A target ionisation energy among films that contain silicon

One at a time, 10 films that contain silicon are calculated with LDA in SIESTA until one shows an ionisation energy of 4.74 eV, within 0.10 eV. Structural relaxation preceded these calculations and was done with PBEsol. For each candidate, earlier calculations give the band gap shown in the table.

\begin{tabular}{lrrr}
\hline
candidate & crystal structure & film & band gap (eV) \\
\hline
In2Si2O7(110) & C2/m & 5.2 Å & 1.891 \\
Mg2BeSi3N6(110) & – & 10 Å, Be at the surface & 2.648 \\
Si3N4(0001) & P6\_3/m & 5.8 Å & 2.272 \\
Si5Sn(100) & I-4m2 & 7.9 Å, H-capped & 0.781 \\
HfSiO4(110) & I4\_1/amd & 7.0 Å & 4.148 \\
Y2Si2O7(110) & C2/m & 10.7 Å & 4.289 \\
Si2GeN4(010) & P2\_1/m & 5.9 Å & 1.605 \\
SiGe(001) & Pmma & 5.5 Å, H-capped & 1.799 \\
Si3Ge(11-20) & P3m1 & 7.7 Å, H-capped & 1.621 \\
NaSi2N3(110) & Cmc2\_1 & 14.3 Å & 3.361 \\
\hline
\end{tabular}

The choice is guided by earlier results for films that contain silicon: in these, a larger band gap mostly comes with a higher ionisation energy. For HfSiO4(110), the first candidate, the result is 8.09 eV. With the result above the target, Si5Sn(100) is chosen for its smaller band gap of 0.781 eV. It gives 4.54 eV. The value falls short, so the choice falls on a larger band gap: Si2GeN4(010) (1.605 eV) yields 6.35 eV. No crystal was found. According to the guiding rule and the values computed so far, the wanted structure should have a band gap between 0.781 eV and 1.605 eV, but no untried candidate has a value in that range. The closest result was the 4.54 eV obtained for Si5Sn(100).